We seek, among 10 crystals that contain scandium, a crystal whose elastic constant C12 is 163.42 GPa to within 5.00 GPa. Each candidate is calculated in turn using r2SCAN in the unnamed plane-wave code.

Values of formation energy for the candidates, known from earlier calculations, are given in the table.

```
candidate,formation energy (eV/atom)
Y2Sc5InN8 (P4/mmm),-1.781
Sc2Ge (P6_3/mmc),-0.669
Y2ScInN4 (R-3m),-1.487
LaSc2S4Cl (P4/mmm),-2.219
ScAl2GaO6 (R3),-3.096
ScPdSb (half-Heusler),-1.155
LaScPb (I4/mmm),-0.661
Y2Sc5AlN8 (P4/mmm),-1.912
Sc2GaCo (P4/mmm),-0.552
Sc3InC (Pm-3m),-0.858
```

For crystals that contain scandium, earlier results indicate that the elastic constant C12 is mostly lower where the formation energy is higher. The choice of candidates follows this trend.

The first candidate is Sc3InC. Its elastic constant C12 comes out as 42.65 GPa.

The result falls short of the target. We therefore choose ScAl2GaO6, whose formation energy is lower (−3.096 eV/atom), and obtain 173.88 GPa.

The value exceeds the target, so the choice moves to a higher formation energy. LaSc2S4Cl (−2.219 eV/atom) gives 62.90 GPa.

The search stops here after three runs. The rule and the data collected up to this point place the formation energy of the wanted crystal between −3.096 eV/atom and −2.219 eV/atom, and none of the remaining candidates falls in that range. Of all results, ScAl2GaO6's value of 173.88 GPa came closest.